The question here is which of 11 crystals that contain titanium has a density of states near the Fermi level of 0.62 states/eV per atom, within 0.03 states/eV per atom. The density of states near the Fermi level is calculated for one candidate at a time with PBEsol in VASP. The table below lists the volume per atom of each candidate, as known from earlier calculations.

```
candidate,structure,volume per atom (Å³)
TiTe2,CdI2 type,25.39
TiNbN2,P4/nmm,9.94
TiTaAlRu,P4mm,15.63
HfTi2N3,P-3m1,10.02
TiNb3,P2/m,17.18
TiNbC2,P4/mmm,10.50
Ti2Al5Ni,P2,15.04
HfTi3NbN5,R3m,9.97
TiAg3,I4/mmm,16.44
ZrTiNbN3,Imm2,10.56
Zr2TiN2O,I4/mmm,11.12
```

Among crystals that contain titanium, earlier results show that those with a larger volume per atom mostly have a higher density of states near the Fermi level. This guides the choice of the next candidate.

Starting the search, TiTaAlRu is calculated first and gives 1.11 states/eV per atom. This is too high, so the next candidate should have a smaller volume per atom. The choice is TiNbN2, whose volume per atom is 9.94 Å³, and it gives 0.44 states/eV per atom. A linear estimate based on the last two results points to a volume per atom of about 11.47 Å³, so Zr2TiN2O, whose volume per atom of 11.12 Å³ is nearest among those left, is calculated next. It gives 0.50 states/eV per atom. A straight line through the last two results puts the target at a volume per atom of about 13.48 Å³. Of the remaining candidates, Ti2Al5Ni comes closest with 15.04 Å³, and it gives 0.61 states/eV per atom. The result matches the target of 0.62 states/eV per atom within the tolerance, so the search stops with this crystal.